Choosing among crystals of space group Cm by minimum direct gap

We have 10 crystals of space group Cm. We look for one with a minimum direct gap of 2.05 eV, within 0.06 eV. Each candidate is calculated separately with vdW-DF-C09, using SIESTA.

The table lists the mean nearest-neighbour distance for each candidate. These values come from earlier calculations.

```
candidate   mean nearest-neighbour distance (Å)
Cd4HgTe5                                   2.80
Cd4HgS5                                    2.52
Ta3NbN4O4                                  1.94
Zn2SeS                                     2.38
HfAlGaMoO8                                 1.86
ScGa5N6                                    1.97
Cd4HgSe5                                   2.63
MgZnCd2S4                                  2.42
MgZn2O3                                    1.97
WMoTe2S2                                   2.53
```

To choose, we look at earlier results for crystals of space group Cm. There, a smaller minimum direct gap mostly goes with a larger mean nearest-neighbour distance.

The first candidate is Ta3NbN4O4. Its minimum direct gap comes out as 2.13 eV. The value exceeds the target. Next is ScGa5N6, with a larger mean nearest-neighbour distance, namely 1.97 Å. The calculation gives 2.09 eV. The search ends here, since this crystal is the one we looked for.